Which of 8 crystals of space group Cmmm that contain silicon has a density of states near the Fermi level of 0.460 states/eV per atom, within 0.007 states/eV per atom? The density of states near the Fermi level is calculated with LDA in GPAW 26.7.0, one candidate at a time.

We begin from earlier calculations, which give the following volume per atom for the candidates.

| candidate | volume per atom (Å³) |
|---|---|
| TiVSi2 | 13.09 |
| VSi | 12.38 |
| Ti4Si3Ge | 14.15 |
| WSi | 13.99 |
| TaSi | 15.10 |
| NbSi | 15.14 |
| ZrSi | 17.06 |
| TiTaSi2 | 14.57 |

Among crystals of space group Cmmm that contain silicon, a larger volume per atom mostly goes with a lower density of states near the Fermi level, according to earlier results. We use this to choose the next candidate.

The search starts with TiVSi2, which gives 0.630 states/eV per atom.

Too high. A larger volume per atom should help, so the next candidate is NbSi, with a volume per atom of 15.14 Å³. It gives 0.514 states/eV per atom.

The value exceeds the target, which points to a crystal with a larger volume per atom. ZrSi has 17.06 Å³, and its calculation gives 0.456 states/eV per atom.

The search is therefore complete after three runs, and this crystal is the answer.